Calculations with HSE06 in VASP 6.6.1 are used to find the share of Rh replaced by Ir for which RhSbSe (P2_13) attains a formation energy of -0.702 eV/atom, to within 0.006 eV/atom. The settings considered here are restricted to 0, 25, 50, 75 and 100 %.

The search is begun at 0 %, where -0.790 eV/atom is found. The first calculation used the setting at one end of the range and gave a value below the target. The search was accordingly restricted to the remaining side, where 25 % yielded -0.762 eV/atom.

From a straight line through the two most recent results, the target is expected at about 79 %. The run is made at 75 %, the nearest available setting, and gives -0.704 eV/atom. With this value, the target of -0.702 eV/atom is met within the tolerance, so the search was ended after three runs.